This study seeks the biaxial strain in the (11-20) plane that brings the mean nearest-neighbour distance of Zr2SN2 (P-3m1) to 2.241 Å, within 0.002 Å, by means of PET-OMat-S+D3(BJ) calculations with UPET 0.3.1. In the present work, only the settings -2.4, -1.2, 0, +1.2 and +2.4 % were accessible to calculation.

A first calculation is made at 0 %, giving 2.260 Å. The value obtained so far is too high. Since stretching a crystal usually moves its atoms apart, the next run used −1.2 %, which gave 2.242 Å. The value thus meets the target of 2.241 Å within the stated tolerance, and the search ends here after two runs.